**Finding the right strain along [010] under uniaxial stress for a chosen transverse strain in WMoC2 (Pmm2)**

At which strain along [010] under uniaxial stress does the transverse strain of WMoC2 (Pmm2) reach -0.253 %, give or take 0.030 %? Calculations with r2SCAN in GPAW can answer that. Results can be obtained for -1.6, -0.8, +0.8 and +1.6 % and nothing in between.

The search opens at -0.8 %, with a result of 0.159 %. The value so far is too high. Since a crystal that is stretched in one direction usually shrinks across it, the next setting to try is +0.8 %, which gives -0.187 %. This is closer, but not there yet. The next run goes further, to +1.6 %, and gives -0.361 %. The target of -0.253 % turns out to lie in a gap between two neighbouring settings, +0.8 % and +1.6 %. Neither result is within the tolerance, so no setting qualifies. The closer one is +0.8 %, with -0.187 %, and a straight-line estimate between them places the target at about +1.10 %.